### Search over biaxial strain in the (0001) plane for a target minimum direct gap of KAs4IO6 (P6/mmm)

At which biaxial strain in the (0001) plane does KAs4IO6 (P6/mmm) reach a minimum direct gap of 2.375 eV, within 0.020 eV? This is determined by calculations with PBEsol in GPAW with local orbitals. All structures had been relaxed beforehand using PBE. Runs exist for 0, +0.5, +1 and +1.5 % only. Other settings are not covered.

The search starts at 0 %, which gives 2.693 eV. The search started at an end of the setting range. That run gave a value above the target, so the remaining candidates all lie on one side of it. +0.5 % is next and gives 2.583 eV. Fitting a straight line to the last two results puts the target near +1.45 %. The run at +1.5 %, the closest available setting, gives 2.375 eV. This value meets the target within the tolerance, and the search is finished after three runs.